Among 11 crystals of three elements, we look for one with a band gap of 0.5 eV, to within 0.1 eV. Candidates are calculated one after another with PBEsol+U in VASP. The crystal structures had been relaxed with PBE beforehand. The mean atomic mass is already known for each candidate and is listed below.

| candidate | structure | mean atomic mass (u) |
|---|---|---|
| MgCo2O4 | spinel | 29 |
| TiSiO4 | Cmmm | 23 |
| ZnHgSe2 | P6_3mc | 106 |
| TiCoO3 | R-3 | 31 |
| SiGeO4 | C2 | 27 |
| GaCuSe2 | I-42d | 73 |
| Rb2MnSe2 | Ibam | 77 |
| CaSnO3 | I4/mcm | 41 |
| Zn2Sn3O5 | R-3m | 57 |
| SrEu3O4 | Pm-3m | 76 |
| ZnSiN2 | P3m1 | 30 |

In earlier results for crystals of three elements, the mean atomic mass and the band gap mostly move in opposite directions: a higher mean atomic mass, a smaller band gap. This trend guides the search among the candidates.

1. We start with SiGeO4. The result is 4.3 eV.
2. To lower the result, ZnHgSe2 is taken next, with a higher mean atomic mass of 106 u. It gives 0.0 eV.
3. Too low. Next is a crystal with a lower mean atomic mass, namely SrEu3O4 (76 u), which gives 0.0 eV.
4. Since the value is below the target, we move to a lower mean atomic mass and take GaCuSe2, whose mean atomic mass is 73 u. The result is 0.5 eV.

This is the crystal that was looked for. The search took four runs.